To see where the transverse speed of sound of MgSe (rock salt) comes to 3.124 km/s within 0.030 km/s, I varied the share of Se replaced by Te and calculated each case with HSE06 in the unnamed plane-wave code. Runs are possible only at 0, 16.7, 66.7, 83.3 and 100 %.

I began with 0 %, which gave 3.289 km/s. The value from my first run was too high, and that run had used the last setting available in that direction. That left one side only, so I tried 66.7 % and got 2.784 km/s. Following a straight line through the last two results, I expected the target near 22 %. So I tried 16.7 %, the nearest setting, and got 3.124 km/s. Close enough to the target, so I stopped here.